We used VASP with AM05 to work out which biaxial strain in the (001) plane gave WO3 (ReO3 type) a volume per atom of 14.299 Å³, allowing 0.050 Å³ either way. Only the settings -2, -1, 0, +1 and +2 % are admissible for the calculations.

We opened with a run at −1 %. It returned 13.557 Å³. At this point the value was too low. We knew that stretching a crystal usually gives it more volume, so we moved to +1 %, which gave 14.068 Å³.

Going by a straight line through the two latest results, the target sat at roughly +1.9 %. The closest setting on offer was +2 %, which came out at 14.328 Å³. That fell inside the tolerance, and we were done after three runs.

All of the runs from above are collected in the table below, first to last.

| strain (%) | volume per atom (Å³) |
|---|---|
| −1 | 13.557 |
| 1 | 14.068 |
| 2 | 14.328 |